Our candidates are 10 crystals that contain silicon. The goal is a volume per atom of 15.299 Å³, within 0.400 Å³. Each calculation uses PET-MAD-S 1.6 in UPET and covers one crystal.

The mean atomic mass is already known for every candidate. Here it is:

```
candidate,structure,mean atomic mass (u)
ScZr2HfCu4Si8,I4mm,55.3
La3Si2F,P-4m2,82.0
HgRu2Si,P4/mmm,107.7
VMoSi2,Pmmm,50.8
SrSiN2,Cmce,35.9
Si4GeSn,C222_1,50.6
NiSi,Pnma,43.4
Hf3Si3As8,Imm2,87.1
Si6SnC7,R3m,26.5
Zr2TiPtSi4,Pm,67.2
```

To choose, we use what earlier results show for crystals that contain silicon. Those with a higher mean atomic mass mostly have a larger volume per atom as well.

The first candidate is SrSiN2. Its volume per atom comes out as 13.736 Å³.

That is too low. So next we pick a crystal with a higher mean atomic mass: NiSi, at 43.4 u. It gives 11.937 Å³.

This is further from the target than before, even though NiSi was chosen by the rule of thumb. Clearly the mean atomic mass is not the only thing that matters. We keep going. We are below the target. So we look for a higher mean atomic mass. ScZr2HfCu4Si8, at 55.3 u, gives 15.383 Å³.

This is the crystal we were looking for.